Among 12 films with (001) faces, I searched for one with an ionisation energy within 0.200 eV of 4.830 eV, calculating the candidates one at a time with HSE06@PBE in GPAW 26.7.0. I had relaxed the crystal structures with PBE before these calculations.

I start from the band gaps obtained in earlier calculations, which the table below gives for each candidate.

| candidate | crystal structure | film | band gap (eV) |
|---|---|---|---|
| WSBr(001) | F-43m | 5.0 Å | 1.09 |
| ZnWO4(001) | P2/c | 7.5 Å | 4.56 |
| SiGeO4(001) | P2_1/c | 9.4 Å | 4.44 |
| AlGaS3(001) | C2/m | 6.9 Å | 2.85 |
| PbCO3(001) | Pnma | 8.6 Å | 4.95 |
| ZrGeSeO3(001) | – | 11 Å, Se at the surface | 1.19 |
| CaWO4(001) | I4_1/a | 11.5 Å | 5.79 |
| ZnO(001) | rock salt | 10.8 Å | 2.33 |
| Si2SeO3(001) | – | 7 Å, Se at the surface | 3.54 |
| Ga2O3(001) | C2/m | 11.4 Å | 2.62 |
| PbSe(001) | rock salt | 9.3 Å | 1.23 |
| AlGaO3(001) | C2/m | 11.2 Å | 3.12 |

Among films with (001) faces, earlier results show that those with a larger band gap mostly have a higher ionisation energy. I used this to guide the choice.

My first calculation was for CaWO4(001). The result is 8.838 eV. Since the result is too high, the next candidate has a smaller band gap. I chose PbSe(001) (1.23 eV), which gives 4.821 eV. So this is the crystal that the search was meant to find, reached after two runs.